Finding the biaxial strain in the (0001) plane at which AlBAs2 (R3m) has the desired Debye temperature

The aim is to find the biaxial strain in the (0001) plane at which the Debye temperature of AlBAs2 (R3m) comes to 473.33 K, within 0.70 K. Calculations with PBEsol in Quantum ESPRESSO 7.5 are used for this. Runs can be carried out at the following settings only: -0.8, 0, +0.8 and +1.6 %.

A first run is made at 0 %. It gives 468.65 K. The result falls short of the target. To find which way to go, a further run is made at -0.8 %, which gives 472.87 K. Since this is within the tolerance, the search is closed, having taken two runs in total.